## A search over films with (11-20) faces for a chosen electron affinity

Here the question is which crystal among 11 films with (11-20) faces reaches an electron affinity of 4.043 eV, within 0.050 eV. We calculate the electron affinity candidate by candidate with PBE in CP2K. All calculations start from structures that were relaxed with PBEsol in a previous step.

For every candidate the band gap is known from earlier calculations, and the table below summarises these values.

```
candidate	crystal structure	film	band gap (eV)
MgZnO2(11-20)	–	8 Å, Mg at the surface	0.865
NaYSO(11-20)	P3m1	4.2 Å	2.673
Si2GeSn(11-20)	R3m	8.2 Å, H-capped	1.327
ScAlGaN3(11-20)	P3m1	4.8 Å	1.396
Ga4SbAsP2(11-20)	R3m	10.0 Å	0.638
SiGe(11-20)	P3m1	7.9 Å, H-capped	1.246
Zn3CdHgS5(11-20)	R3m	5.9 Å	2.006
LiGaO2(11-20)	R-3m	8.7 Å	2.635
GaAuTe2(11-20)	R3m	8.9 Å	0.511
MgSnAs2(11-20)	R3m	8.6 Å	0.646
PbHCl(11-20)	P6_3/mmc	7.8 Å	0.956
```

The choice of candidates is guided by earlier results for films with (11-20) faces, in which a larger band gap mostly comes with a smaller electron affinity.

The calculation for LiGaO2(11-20), our first candidate, yields 3.341 eV. Because the value is below the target, we look for a smaller band gap and take Zn3CdHgS5(11-20) (2.006 eV). Its result is 4.008 eV. With this result the search is over, because this crystal is the one being sought.